# Finding the strain along [11-20] under uniaxial stress at which ZrHfN2 (P-3m1) reaches a set volume per atom

Question: which strain along [11-20] under uniaxial stress gives ZrHfN2 (P-3m1) a volume per atom of 12.064 Å³, within 0.010 Å³? It is answered by runs with MACE-MPA-0 in MACE. The setting must be one of -1.5, -0.75, 0, +0.75 and +1.5 %, as no other runs are possible.

At 0 %, the first run gives 11.968 Å³. Here the value is too low. It is known that stretching a crystal usually gives it more volume, so +1.5 % is chosen next. The run gives 12.068 Å³. This is within the tolerance, so the search ends here.